Among 11 crystals of three elements, we want one whose mean nearest-neighbour distance is 1.8390 Å, within 0.0200 Å. The mean nearest-neighbour distance is calculated for each candidate in turn, with revPBE in SIESTA 5.4.2. For reference, the known values of mean atomic mass are:

```
candidate,mean atomic mass (u)
Hf3SiO8 (Immm),57.63
VWC2 (P-3m1),64.70
VMoO5 (I4mm),32.41
TiGeO4 (F-43m),30.75
HfCo3B2 (P6/mmm),62.82
AlBP2 (P-4m2),24.93
MgNi3C (Pm-3m),42.48
WMoO6 (P4/mmm),46.97
Zr3Hf2N5 (Immm),70.07
TaNbP2 (P3m1),83.95
Ga3InO6 (R3),42.00
```

Earlier work on crystals of three elements gives a useful rule of thumb: higher mean atomic mass, mostly larger mean nearest-neighbour distance. That is what steers the next pick.

The first candidate is VWC2, and its mean nearest-neighbour distance comes out at 2.1610 Å.

Since the value is too high, we try VMoO5, which has a lower mean atomic mass of 32.41 u. Result: 1.8303 Å.

This is the crystal we were looking for, so the search stops after two runs.